## Adjustment of pressure to reach a specified density for Bi2TeO2 (R3m)

The pressure at which the density of Bi2TeO2 (R3m) reaches 8.473 g/cm³, within 0.060 g/cm³, is determined from optB88-vdW calculations performed with CP2K 2026.2. Only the settings 0, 2, 4, 6 and 8 GPa were accessible to the calculations.

The first run, at 2 GPa, gives 8.850 g/cm³.

0 GPa was tried next, because the value so far was too high and pressure raises the density. It gave 8.484 g/cm³. This result is within the tolerance, so the search was concluded.